The aim here is to find the pressure at which Si5Ge4Sn3C4 (P3m1) has a density of 5.07 g/cm³, within 0.02 g/cm³. The density was calculated with r2SCAN in VASP 6.6.1. Runs could be performed only at 0, 2.5, 5, 7.5 and 10 GPa.

A first run at 0 GPa gives 4.89 g/cm³. At this point the value is too low. It is known that pressure raises the density. Following this, we chose 5 GPa, which gives 5.12 g/cm³. Since the target falls between the values at 0 GPa and 5 GPa, we chose 2.5 GPa, which lies between them. This gives 5.00 g/cm³. Settings 2.5 GPa and 5 GPa are adjacent, and their results enclose the target of 5.07 g/cm³. Neither is close enough, however. The best available choice is 5 GPa, which gives 5.12 g/cm³. Drawing a straight line between the two results, one would expect the target near 4.0 GPa.